We searched 13 crystals of four elements for one with a band gap on the k-point mesh of 1.4 eV, within 0.1 eV. Each candidate was calculated in turn with PBE+U in VASP 6.6.1. Gaps under 0.1 eV are given as zero. For each candidate, the formation energy is known from earlier calculations, as shown in the following table.

| candidate | structure | formation energy (eV/atom) |
|---|---|---|
| SrMn2TlF7 | Imma | -3.126 |
| RbAlCoF6 | Imma | -3.245 |
| Ga2Co2Bi2O9 | Pbam | -1.730 |
| SrCr2BiO6 | R3 | -2.292 |
| NaTaCoO4 | P4_322 | -2.504 |
| CaAlFeO4 | Ccc2 | -2.727 |
| MnCoSi2O6 | C2/c | -2.623 |
| Ba3MnGaO6 | R-3c | -2.587 |
| Rb2KCrF6 | Fm-3m | -3.121 |
| Cs2MnFeF8 | P2_1/c | -2.905 |
| K2Ta4V2O13 | C2/m | -2.985 |
| VCu2AgO4 | C2/c | -1.339 |
| MgCrAg2F7 | Imma | -2.628 |

Among crystals of four elements, a higher formation energy mostly goes with a smaller band gap on the k-point mesh, according to earlier results. This trend guided the search.

The first calculation, for CaAlFeO4, gives 2.7 eV. The result exceeds the target. NaTaCoO4, with its higher formation energy of -2.504 eV/atom, gives 3.0 eV. The result for NaTaCoO4 moved away from the target, against the rule of thumb. The formation energy is not all that counts. To lower the result, we chose Ga2Co2Bi2O9, whose formation energy is higher (-1.730 eV/atom). This gives 1.5 eV. This crystal meets the target of 1.4 eV, and the search ends.